Among 10 crystals of space group P3m1 that contain sulfur, a crystal with a Debye temperature of 144.0 K, within 5.0 K, is sought. Calculations with PET-MAD-S 1.6 in UPET are carried out for one candidate after another. Listed below, for each candidate, is the mean nearest-neighbour distance as obtained in earlier calculations.

```
candidate   mean nearest-neighbour distance (Å)
Cd4Te2SeS                                2.6756
Hg4Te2SeS                                2.6970
Zn4Te2SeS                                2.4734
Cd4SeS3                                  2.5582
Zn2BeS3                                  2.2145
MgCu3Se2S2                               2.3074
Mg5Hg3SeS7                               2.4868
MgCu5Se3S3                               2.2836
Cd8Te4SeS3                               2.6358
CdCuS2                                   2.3535
```

The choice was guided by earlier results for crystals of space group P3m1 that contain sulfur, in which the Debye temperature is mostly lower where the mean nearest-neighbour distance is larger. For the first candidate, Mg5Hg3SeS7, a value of 228.6 K is found. A crystal with a larger mean nearest-neighbour distance is required, as the last value is too high. Cd4Te2SeS, whose mean nearest-neighbour distance is 2.6756 Å, yields 175.2 K. With the result too high, Hg4Te2SeS is taken next, as its mean nearest-neighbour distance of 2.6970 Å is larger. It gives 130.7 K. The search was stopped after three runs. A mean nearest-neighbour distance between 2.6756 Å and 2.6970 Å is expected for the wanted crystal, as inferred from the results collected and from the rule followed in the search. None of the candidates left untried lies in that interval. Of the crystals computed, Hg4Te2SeS came closest, with 130.7 K.